Finding the biaxial strain in the (0001) plane that gives Sb2Te3 (R-3m) a chosen maximum zone-centre phonon frequency without LO shift

At which biaxial strain in the (0001) plane does the maximum zone-centre phonon frequency without LO shift of Sb2Te3 (R-3m) reach 187.20 cm⁻¹, within 0.70 cm⁻¹? Calculations with PET-MAD-S 1.6+D3(BJ) in UPET 0.3.1 answer this. Runs can be made at -2, -1, 0, +1 and +2 % only.

At 0 %, the first result is 179.89 cm⁻¹. The value is below the target. The direction is not yet known, so a second run follows at +1 %. The result is 176.43 cm⁻¹. The last two runs define a straight line. It meets the target at about -2.1 %. The next run is at -2 %, the nearest setting. The result is 186.83 cm⁻¹. This is within the tolerance, and the search ended.

A full list of the runs follows. The table keeps the order in which they were made.

<table>
<tr><th>strain (%)</th><th>max. phonon at Γ, no LO shift (cm⁻¹)</th></tr>
<tr><td>0</td><td>179.89</td></tr>
<tr><td>1</td><td>176.43</td></tr>
<tr><td>-2</td><td>186.83</td></tr>
</table>